For ZnAl3GaCdO8 (R3m), the question is what biaxial strain in the (0001) plane gives a band gap of 2.887 eV, within 0.004 eV. Runs at different settings were calculated in VASP with LDA. The crystal structures used here had been relaxed beforehand with a different method, PBEsol. It should be kept in mind that runs are possible only at -1.5, -0.75, 0, +0.75 and +1.5 %.

The search starts at 0 %, where the result is 2.877 eV. This is lower than the target. To see which direction helps, a second run is made at -1.5 %, with a result of 2.908 eV. A linear estimate from the last two runs gives about -0.48 %. The next run is therefore made at -0.75 %, the nearest available setting, and gives 2.896 eV. In the end, no setting meets the tolerance. The target of 2.887 eV is bracketed by the neighbouring settings -0.75 % and 0 %, of which -0.75 % is closer, giving 2.896 eV. If the result changes linearly between them, the target would be reached at about -0.39 %.